A crystal with the wanted minimum direct gap among crystals of three elements

Among 16 crystals of three elements, I'm looking for one whose minimum direct gap comes to 3.447 eV, within 0.200 eV. Method: HSE06@PBE in GPAW 26.7.0, one candidate per run. The geometries used here were relaxed with PBEsol first. The mean atomic mass is already known for each candidate:

```
candidate         structure  mean atomic mass (u)
TaAlO4                 C2/m                  45.3
Zn3CdS4               P-43m                  54.6
Al5GaSb6               P31m                  77.9
YAl7N8                 Cmmm                  24.4
Pb2OF5                 C2/m                  65.7
Sr3SbN                Pm-3m                  79.7
CdH2O2                   Cm                  29.3
CsSnI3     cubic perovskite                 126.5
Mg3ZnSe4               Cmmm                  56.8
ZrSnN2                 Ima2                  59.5
Zr3Ge3N8               R-3m                  43.1
CdPbS2                P-4m2                  95.9
ZnSiO3                 Ibam                  28.3
BaLiBi             P6_3/mmc                 117.8
Zn4Te3Se                 Pm                  90.4
Ga6AsP5                C222                  54.0
```

The choice leans on earlier results for crystals of three elements, where a higher mean atomic mass has mostly meant a smaller minimum direct gap.

The first run is for BaLiBi: 1.125 eV. The result is below the target, so the next candidate should have a lower mean atomic mass. Sr3SbN has 79.7 u and comes out at 1.164 eV. That's too low, so next is a crystal with a lower mean atomic mass: Zr3Ge3N8, at 43.1 u. It gives 2.776 eV. The last two results, joined by a straight line, point to a mean atomic mass of about 27.9 u. Among the candidates left, ZnSiO3 is nearest, with 28.3 u, and gives 5.606 eV. That's too high, so next is a crystal with a higher mean atomic mass: CdH2O2, at 29.3 u. It gives 3.314 eV. That matches the target of 3.447 eV, and the search is done after five runs.